For Ba2YGaS5 (Cmc2_1), we look for the biaxial strain in the (010) plane that brings the volume per atom to 25.312 Å³, within 0.010 Å³. Each setting is calculated with PBEsol, using Quantum ESPRESSO 7.5. Possible runs are restricted to the settings -1.5, -1, -0.5 and 0 %.

Starting at -1 %, the value comes out as 25.220 Å³. The value so far is too low. Since stretching a crystal usually gives it more volume, the next setting should lie on the side that corrects this, so the next run uses 0 %. It gives 25.414 Å³. A straight line through the last two runs reaches the target at about -0.53 %. The nearest available setting is -0.5 %, which gives 25.313 Å³. The result falls within the tolerance. No further runs are needed.